Question: which of 10 crystals of space group P6/mmm that contain germanium has a net spin moment per atom of 1.108 μB, within 0.040 μB? The net spin moment per atom is calculated for one candidate at a time, with PBE in VASP 6.6.1. Each candidate already has a calculated mean nearest-neighbour distance. These are:

| candidate | mean nearest-neighbour distance (Å) |
|---|---|
| LuCo6Ge6 | 2.4628 |
| MgCo6Ge6 | 2.4473 |
| ScMn6Ge6 | 2.5403 |
| YMn6Si2Ge2Sn2 | 2.5989 |
| NdMn6Ge6 | 2.5525 |
| EuGe2 | 2.8005 |
| YMn6Si4Ge2 | 2.4678 |
| ZrCo6Ge6 | 2.4561 |
| HfCo6Ge6 | 2.4531 |
| ScCo6Ge6 | 2.4543 |

Earlier results for crystals of space group P6/mmm that contain germanium show that those with a larger mean nearest-neighbour distance mostly have a larger net spin moment per atom. This guides the choice.

Run 1 is ScMn6Ge6. Result: 0.890 μB. The result lies below the target. The next candidate therefore has a larger mean nearest-neighbour distance: NdMn6Ge6, at 2.5525 Å, which gives 1.116 μB. Close enough to 1.108 μB, so this crystal is the answer. Stopped after two runs.